Problem: determine the biaxial strain in the (001) plane that gives ZrHfO4 (P-4m2) a mean nearest-neighbour distance of 2.0462 Å ± 0.0010 Å. Method: PBE, as run in CP2K 2026.2. Only the settings -2.25, -1.5, -0.75 and 0 % can be computed.

Starting at -0.75 %, the calculation gives 2.0614 Å. So far the value is too high. It is known that stretching a crystal usually moves its atoms apart. The search therefore moves to -2.25 %, with the result 2.0456 Å. This is within the tolerance, so the search ends.